**Finding the right refractive index among crystals of four elements**

We want a crystal with a refractive index of 2.736, within 0.020, from a list of 12 crystals of four elements. Method: LDA, program: VASP 6.6.1, one candidate per run. The table below gives the minimum direct gap of each candidate, taken from earlier calculations.

```json
[
  {"candidate": "Ba2ScTaO6 (Fm-3m)", "minimum direct gap (eV)": 3.1},
  {"candidate": "Ba2ZrSnO6 (Fm-3m)", "minimum direct gap (eV)": 4.4},
  {"candidate": "BaCaCl2F2 (P4mm)", "minimum direct gap (eV)": 4.8},
  {"candidate": "BaSn2PbO6 (P4/mmm)", "minimum direct gap (eV)": 2.1},
  {"candidate": "MgZrInIr (F-43m)", "minimum direct gap (eV)": 1.3},
  {"candidate": "Li2ZrMoO6 (R-3)", "minimum direct gap (eV)": 2.4},
  {"candidate": "KTlH4N2 (Pm)", "minimum direct gap (eV)": 1.4},
  {"candidate": "Sr2ZrPbO6 (P4/mmm)", "minimum direct gap (eV)": 2.4},
  {"candidate": "BaAgTeF (P4/nmm)", "minimum direct gap (eV)": 1.6},
  {"candidate": "SnPbBi2O6 (R3)", "minimum direct gap (eV)": 2.2},
  {"candidate": "SrCaZr2O6 (Imm2)", "minimum direct gap (eV)": 3.7},
  {"candidate": "SrTi2PbO6 (Fm-3m)", "minimum direct gap (eV)": 1.9}
]
```

Earlier results for crystals of four elements show that those with a larger minimum direct gap mostly have a lower refractive index, which helps pick the next candidate.

1. SnPbBi2O6 goes first and gives 2.617.
2. Below target. Next is SrTi2PbO6, with a smaller minimum direct gap (1.9 eV). Result: 2.738.

This one fits 2.736 within the tolerance, so the search ends here after two runs.